Finding the shear strain ε_xy that gives C (diamond) the wanted band gap

For C (diamond) we search for the shear strain ε_xy that gives a band gap of 3.97 eV within 0.02 eV. Each run is a PBEsol calculation in the unnamed plane-wave code. Calculations can be done at 0, +0.29, +0.57, +0.86, +1.43, +1.71 and +2 %, and at no other setting.

A first calculation at +2 % yields 3.73 eV.

With the first run at an end of the range and its value too low, there is just one side left to search. Next in line is +1.71 %, giving 3.82 eV.

A linear estimate from the last two runs points to about +1.23 %. We run at the closest available setting, +1.43 %, and get 3.88 eV.

Drawing a straight line through the last two points puts the target near +1.01 %. So we go to +0.86 %, which gives 3.96 eV.

The result lies within the tolerance, and we stop the search at this point.